# The minimum direct gap of crystals that contain tin: locating a target value

We have 11 crystals that contain tin. We look for one with a minimum direct gap of 1.3 eV, within 0.1 eV. Each candidate is calculated separately with PBEsol, using CP2K.

The table lists the mean nearest-neighbour distance for each candidate. These values come from earlier calculations.

\begin{tabular}{lrr}
\hline
candidate & structure & mean nearest-neighbour distance (Å) \\
\hline
SnC & wurtzite & 2.204 \\
HfZn2SnO6 & R3 & 2.000 \\
Sn3N4 & I-43d & 2.090 \\
Ti2SnPb3O9 & Pmm2 & 2.048 \\
HfSnO4 & P-42\_1m & 2.075 \\
NbGaSn2O6 & P4/mmm & 2.117 \\
HfSnO4 & I4\_1/amd & 1.978 \\
ZrHf2SnO8 & I-42m & 2.037 \\
Sr2HfSnO6 & C2/m & 2.147 \\
Sc2SnTe & I-42d & 2.825 \\
Cs2SnPbBr6 & P4/mmm & 3.182 \\
\hline
\end{tabular}

Among crystals that contain tin, a larger mean nearest-neighbour distance mostly goes with a smaller minimum direct gap. This is known from earlier results, and it guides our choice. Start with Sr2HfSnO6. Its minimum direct gap is 4.0 eV. The result lies above the target. So we turn to Sc2SnTe, which has a larger mean nearest-neighbour distance of 2.825 Å. Its value is 0.3 eV. The value falls short of the target. Next is SnC, with a smaller mean nearest-neighbour distance, namely 2.204 Å. The calculation gives 1.3 eV. So this is the crystal we wanted. The search took three runs.